Searching crystals that contain boron for a target band gap

For 10 crystals that contain boron, the question is which one has a band gap of 1.473 eV, give or take 0.070 eV. The band gap of each candidate is calculated in turn with revPBE in SIESTA 5.4.2.

From earlier calculations, the candidates have the following values of the volume per atom.

```
candidate	volume per atom (Å³)
InBP2 (P3m1)	18.88
BP (zinc blende)	12.07
BC2N (Pmm2)	6.04
GaBP2 (P-4m2)	16.36
CrB (I4_1/amd)	8.42
AlBPN (Cm)	12.28
MgB2C2 (P-3m1)	7.63
ZnIr2B2 (I4/mmm)	11.47
B4C (R-3m)	7.58
FeNiW4B4 (C2/m)	10.52
```

Earlier results for crystals that contain boron show that those with a larger volume per atom mostly have a smaller band gap. This guides the choice of candidates. First in line is BP, with a band gap of 1.387 eV. The result falls short of the target. Moving to a smaller volume per atom, the next candidate is ZnIr2B2 (11.47 Å³), which gives 0.000 eV. The result for ZnIr2B2 moved away from the target, against the rule of thumb, so volume per atom is not all that counts. The search goes on. Since the value is below the target, a candidate with a smaller volume per atom is chosen: B4C, at 7.58 Å³. Its result is 1.443 eV. Here the search is complete. This is the crystal that matches 1.473 eV.